The question is at which strain along [001] under uniaxial stress the density of Si3Bi4O12 (I-43d) reaches 6.788 g/cm³, within 0.007 g/cm³. Calculations with PET-MAD-S 1.6 in UPET answer it. The set of accessible settings is limited to -1.6, -0.8, 0, +0.8 and +1.6 %.

The first run is made at 0 %. It gives 6.751 g/cm³. The last result was too low. It follows from physics that stretching a crystal usually lowers its density. The search accordingly proceeds to -0.8 %. The run gives 6.789 g/cm³. This matches the target of 6.788 g/cm³ closely enough. The search ends.